### Selection among crystals that contain caesium by maximum zone-centre phonon frequency without LO shift

The search covers 9 crystals that contain caesium. Its aim is a maximum zone-centre phonon frequency without LO shift of 364.9 cm⁻¹, within 20.0 cm⁻¹. Each step is one calculation with WC in SIESTA 5.4.2. Each candidate has a volume per atom from earlier calculations. These values are collected in the table.

```
candidate          structure  volume per atom (Å³)
CsKHfF6                 P3m1                  17.3
CsCdF3      cubic perovskite                  17.4
CsHfTlF6                P3m1                  17.5
CsPbBr2Cl             P4/mmm                  39.3
CsCaF3      cubic perovskite                  17.8
Cs2BrCl              Heusler                  35.6
CsNaSe                P4/nmm                  35.8
CsSrF3      cubic perovskite                  21.3
Cs2LiInCl6             Fm-3m                  27.2
```

This search draws on earlier results for crystals that contain caesium. In those, the maximum zone-centre phonon frequency without LO shift was mostly lower when the volume per atom was larger. The next candidate is chosen accordingly.

The first candidate is CsHfTlF6. Its maximum zone-centre phonon frequency without LO shift comes out as 585.9 cm⁻¹.

The target is lower. Hence Cs2LiInCl6 is tried, whose volume per atom is larger at 27.2 Å³. Its value is 276.4 cm⁻¹.

The result falls short. Next comes CsSrF3, with a smaller volume per atom of 21.3 Å³. The calculation gives 369.2 cm⁻¹.

This result meets the target of 364.9 cm⁻¹. The search ends with this crystal.